Finding the share of Si replaced by Al that gives Si7Ge5 (Cm) a set lattice parameter a

The lattice parameter a of Si7Ge5 (Cm) depends on the share of Si replaced by Al. We look for the setting that gives 12.9720 Å, within 0.0090 Å. Each run uses PBEsol in GPAW. The runs exist for 0, 4.76, 7.14 and 14.29 %, and for no other settings.

The search starts at 7.14 %, with a result of 13.0332 Å.

The result lies too high. A single run cannot show the trend. We test 4.76 % and get 13.0136 Å.

The change helps, but too little. The next run goes further, to 0 %, and yields 12.9765 Å.

We are within the tolerance now, and the search stops after three runs.